The task is to find the strain along [0001] under uniaxial stress at which MoSiC2 (P3m1) has a mean nearest-neighbour distance of 1.9377 Å, to within 0.0010 Å. Calculations with r2SCAN, performed in VASP 6.6.1, provide the answer. Runs are available at -1.5, 0, +1.5 and +3 % and at no other settings.

Starting at 0 %, the value comes out as 1.9306 Å. The value obtained so far is too low. Since stretching a crystal usually moves its atoms apart, the next run uses +3 %, which gives 1.9451 Å. A straight line through the last two runs reaches the target at about +1.5 %. The nearest available setting is +1.5 %, which gives 1.9376 Å. With this value the target of 1.9377 Å is met within the tolerance, and the search is finished.